**Search among crystals of four elements for a target bulk modulus**

Among 13 crystals of four elements, a crystal with a bulk modulus of 77.6 GPa, within 5.0 GPa, is sought. Calculations with PET-OMat-S in UPET 0.3.1 are carried out for one candidate after another.

Earlier calculations provide the volume per atom of every candidate. The values are shown below.

\begin{tabular}{lrr}
\hline
candidate & structure & volume per atom (Å³) \\
\hline
Cu3Ag3GeSn & Pmm2 & 16.331 \\
TaNbMoSi6 & P2 & 14.324 \\
TiNbAsC & R3m & 14.143 \\
Li2BiSbS6 & R-3 & 22.633 \\
CoPt2IrSi4 & Pm & 14.257 \\
NiRuSiGe & P2\_1/m & 13.723 \\
LaPrAl2Si2 & Imm2 & 22.536 \\
CaGaCuP2 & I-4m2 & 18.277 \\
Hf3Co4Ni2Si6 & C2/m & 13.408 \\
TaNbSbAs & Pc & 19.697 \\
ZrHfSi8C10 & Cm & 11.523 \\
ZrFe2WO8 & Amm2 & 13.956 \\
KGdIr2S6 & P4/mmm & 20.368 \\
\hline
\end{tabular}

Among crystals of four elements, a larger volume per atom has mostly been found together with a lower bulk modulus in earlier results, and the selection was guided accordingly.

1. First, TiNbAsC is calculated, giving a bulk modulus of 176.3 GPa.
2. The last value lies above the target. Moving to a larger volume per atom, KGdIr2S6 (20.368 Å³) is calculated, and 96.9 GPa is obtained.
3. A straight line through the last two results puts the target at a volume per atom of about 21.881 Å³. Of the remaining candidates, LaPrAl2Si2 comes closest (22.536 Å³), and it gives 80.0 GPa.

The target 77.6 GPa is thereby met, so this crystal was taken as the one looked for.